To find where the minimum direct gap of Mg5Hg3SeS7 (P3m1) comes to 0.57 eV, within 0.01 eV, we vary the biaxial strain in the (0001) plane and calculate each setting with LDA in SIESTA. All calculations start from crystal structures that r2SCAN has already relaxed. We can compute the crystal only at -2, -1, 0, +1 and +2 %.

A first calculation at +1 % yields 0.71 eV.

Too high. To find the direction, we add a run at 0 % and obtain 0.69 eV.

That step helped but fell short, and the next run goes further, to -2 %, yielding 0.57 eV.

That meets the target of 0.57 eV within the tolerance, so no further runs are needed.